Here 12 crystals that contain scandium are screened for a minimum direct gap of 4.6 eV, within 0.1 eV. The minimum direct gap of each candidate is computed separately with LDA in GPAW 26.7.0. For each candidate, the mean nearest-neighbour distance is available from earlier calculations. The table that follows gives these values.

```
candidate  structure  mean nearest-neighbour distance (Å)
Sc2Si2O7        C2/m                                 1.71
Sc2InN3        P-3m1                                 2.22
ScTaSn2O6     P4/mmm                                 2.11
ScAl2GaN4         Pm                                 1.91
ScTaPb2O6     P4/mmm                                 2.12
ScAgO2      P6_3/mmc                                 2.04
ScPO4       I4_1/amd                                 1.64
ScTaO4          P2/c                                 1.93
RbScS2          R-3m                                 2.72
YScO3            R-3                                 2.08
Ba2ScTaO6      Fm-3m                                 2.17
YSc2InN4        P4mm                                 2.20
```

Within crystals that contain scandium, earlier results show a trend. Those whose mean nearest-neighbour distance is larger mostly have a minimum direct gap that is smaller. This trend guides which candidate is taken next.

The first calculation is for Ba2ScTaO6. It yields a minimum direct gap of 3.0 eV.

Being below the target, this calls for a candidate with a smaller mean nearest-neighbour distance. ScAl2GaN4, at 1.91 Å, gives 3.5 eV.

Since the result is too low, Sc2Si2O7 is chosen next for its smaller mean nearest-neighbour distance of 1.71 Å. It yields 4.6 eV.

The target was 4.6 eV, and this result lies within the tolerance. This crystal is therefore the one that was sought.